Calculations with MACE-MPA-0 in MACE are used to search 8 crystals with the spinel structure for one with a minimum optical phonon frequency of 122.86 cm⁻¹, within 3.00 cm⁻¹. Only one candidate is calculated at a time.

Earlier calculations give the mean nearest-neighbour distance of the candidates, which is tabulated below.

| candidate | mean nearest-neighbour distance (Å) |
|---|---|
| CaLu2S4 | 2.69 |
| Cu2SnO4 | 2.04 |
| FeNi2Te4 | 2.49 |
| MgCr2S4 | 2.43 |
| LiTi2Te4 | 2.70 |
| Ga2CdO4 | 2.05 |
| CuRh2Te4 | 2.60 |
| FeCo2S4 | 2.16 |

The selection is guided by earlier results for crystals with the spinel structure, in which a larger mean nearest-neighbour distance mostly accompanies a lower minimum optical phonon frequency.

A first calculation is made for CaLu2S4, giving 47.22 cm⁻¹. As the result is too low, FeCo2S4 is taken next, its mean nearest-neighbour distance of 2.16 Å being smaller. The calculation gives 120.91 cm⁻¹. This meets the target: FeCo2S4 gives 120.91 cm⁻¹.